**Searching among crystals that contain cadmium for a chosen formation energy**

There are 16 crystals that contain cadmium to choose from, and the target is a formation energy of 0.3579 eV/atom, within 0.0300 eV/atom. Each candidate gets its own PBEsol calculation in SIESTA 5.4.2.

Each candidate's mean nearest-neighbour distance has been calculated before, and the values are listed below.

```
candidate     structure  mean nearest-neighbour distance (Å)
Zn2Cd2HgS5           Cm                                2.421
CdHg4Te5          I-4m2                                2.840
Mg4CdTe4S          Imm2                                2.678
CdGeAs2            Aem2                                2.489
Zn3CdSe4          P-43m                                2.498
Zn2CdHg2S5         Imm2                                2.410
Cd2Hg3Te4Se          Cm                                2.770
ZnCdSe2             R3m                                2.516
MnZnCd2Te4           Cm                                2.705
In2CdGeSb4        I-42m                                2.737
ZnCdSeS      I2_12_12_1                                2.435
Cd4TeSeS2           I-4                                2.564
Cd3GeS4             R3m                                2.604
Li2CdGeTe4        I-42m                                2.674
Cd4Te2SeS            Cm                                2.628
Cd3Bi2            Pn-3m                                2.959
```

Previous results offer a hint for crystals that contain cadmium: where the mean nearest-neighbour distance is larger, the formation energy is mostly higher too.

1. Starting with CdGeAs2, the calculation gives -0.0083 eV/atom.
2. Below the target, then. Next in line is Li2CdGeTe4, chosen for its larger mean nearest-neighbour distance of 2.674 Å, and it gives -0.4339 eV/atom.
3. That result for Li2CdGeTe4 does not fit the rule of thumb, showing that more than mean nearest-neighbour distance is at play. More candidates remain to be tried. To bring the value up, a crystal with a larger mean nearest-neighbour distance is chosen: Cd3Bi2, at 2.959 Å. It gives 0.3636 eV/atom.

That matches the target of 0.3579 eV/atom, so this crystal is the one sought.